Which of the crystals of space group Cmcm that contain oxygen has the wanted band gap

Among 13 crystals of space group Cmcm that contain oxygen, we looked for one with a band gap of 2.94 eV, within 0.10 eV. The band gap was calculated with PBE in VASP, candidate by candidate.

The formation energy of every candidate was already known from earlier calculations. Here they are.

| candidate | formation energy (eV/atom) |
|---|---|
| LiTaO3 | -2.580 |
| MgTi2O5 | -3.027 |
| NbPO4 | -2.192 |
| VCrO4 | -2.212 |
| TaCrO4 | -2.344 |
| Cr4O5 | -1.596 |
| NbCrO4 | -2.312 |
| SrLaCoO4 | -2.415 |
| HfPbO3 | -2.582 |
| Li4GeS2O2 | -1.448 |
| Y3NbO7 | -3.360 |
| MnSO4 | -1.447 |
| CeNO4 | -1.616 |

We relied on a trend seen in crystals of space group Cmcm that contain oxygen. Where the formation energy was higher, the band gap was mostly smaller. The next candidate was picked on that basis.

The search began with MnSO4, which gave 1.52 eV. The value fell short, so we moved to a lower formation energy. NbPO4, at -2.192 eV/atom, gave 0.00 eV. The result for NbPO4 moved away from the target. This went against the rule of thumb. So formation energy was not all that counted. The search went on. Since the value falls short, the next candidate is Y3NbO7, whose formation energy of -3.360 eV/atom is lower. The result is 2.88 eV. That result lay within the tolerance. This was the crystal looked for, found after three runs.